The target is a band gap of 4.46 eV for Ba2TiSnO6 (Fm-3m), with a tolerance of 0.03 eV. The setting varied is biaxial strain in the (001) plane. Each run is a GLLB-SC calculation in GPAW 26.7.0. The crystal structures had been relaxed with PBE before these calculations. No setting other than -2, 0, +1 and +2 % is open for a run.

The search starts at 0 %. The result there is 4.79 eV. Too high. A single run cannot show the direction, so +2 % is tried next. It gives 4.47 eV. This lies close enough to the target of 4.46 eV. The search stops after two runs.